Finding the biaxial strain in the (0001) plane at which ScAlIn2N4 (R3m) reaches the wanted density

The task is to find the biaxial strain in the (0001) plane giving ScAlIn2N4 (R3m) a density of 6.70 g/cm³, to within 0.01 g/cm³. Runs are done with PBEsol in VASP. Calculations can be run at -1, -0.5, 0, +0.5 and +1 % and at no other settings.

At +1 %, the first run gives 6.55 g/cm³. The value so far is too low. Since stretching a crystal usually lowers its density, the next run used 0 %, which gave 6.65 g/cm³.

A straight line through the last two results meets the target at about -0.50 %, so we run at the nearest available setting, -0.5 %, and get 6.70 g/cm³. The result meets the target of 6.70 g/cm³ within tolerance, and the search is complete.